# Locating the thickness of a hydrogen-capped film with (10-10) faces at which C (P6_3/mmc) attains a given ionisation energy

For C (P6_3/mmc), the question is which thickness of a hydrogen-capped film with (10-10) faces brings the ionisation energy to 3.056 eV, within 0.030 eV. This is answered by calculations with PBE+D3(BJ) in VASP 6.6.1. Runs are limited to 4.3, 6.5, 8.7 and 10.8 Å, and no intermediate settings are available.

We begin at 10.8 Å, which gives 2.945 eV.

A value that is too low at the outermost setting leaves only one direction for the search. The next run therefore used 8.7 Å, and the value obtained was 3.049 eV.

The deviation from the target is now within the tolerance. In all, two runs were made.